# GaInAsP (P-4m2): solving for the biaxial strain in the (001) plane at a wanted band gap

The aim is the biaxial strain in the (001) plane at which GaInAsP (P-4m2) has a band gap of 1.74 eV (tolerance 0.01 eV). Runs were done with PBE0@PBE in GPAW. The structures had been relaxed with PBEsol beforehand. Only -0.75, 0, +0.75 and +1.5 % can be run, and nothing in between.

Starting at 0 % gives 1.83 eV. That is too high, and one run does not show which direction helps, so I ran -0.75 % as well: 1.86 eV.

That step went the wrong way, so next is +1.5 %, on the other side: 1.74 eV. That is within the tolerance of the target, so the search stops here after three runs.